## Finding the pressure that sets the band gap of WMo3S8 (Pmm2)

At which pressure does the band gap of WMo3S8 (Pmm2) reach 0.49 eV, within 0.01 eV? Calculations with PBE+D3(BJ) in GPAW answer this. We can run the calculation at 0, 1.5, 3 and 4.5 GPa only.

First run: 0 GPa. Result: 0.76 eV. The first value was too high, and it came from an end setting. Only one direction is open. The next run uses 1.5 GPa and gives 0.65 eV. Draw a straight line through the last two results. It meets the target near 3.7 GPa. So the next run is at 3 GPa, which gives 0.56 eV. A linear estimate from the last two runs gives about 4.2 GPa. The closest setting we can use is 4.5 GPa. The result is 0.49 eV. This meets the target 0.49 eV. No further runs are needed.